Search over biaxial strain in the (001) plane for a set density in CaPbTe2 (P4/mmm)

We want the biaxial strain in the (001) plane that brings the density of CaPbTe2 (P4/mmm) to 5.920 g/cm³, give or take 0.010 g/cm³. Calculations with PBE, run in VASP, are used to find it. The set-up allows 0, +0.8, +1.6 and +2.4 % only, so any answer has to come from one of these.

At +0.8 % the calculation returns 6.009 g/cm³. Because stretching a crystal usually lowers its density, and the current value is too high, +2.4 % is the setting to try next. It gives 5.844 g/cm³.

A straight line through the last two runs reaches the target at about +1.66 %. The nearest setting available is +1.6 %, which gives 5.926 g/cm³. This meets the target of 5.920 g/cm³ to within the tolerance, and the search ends.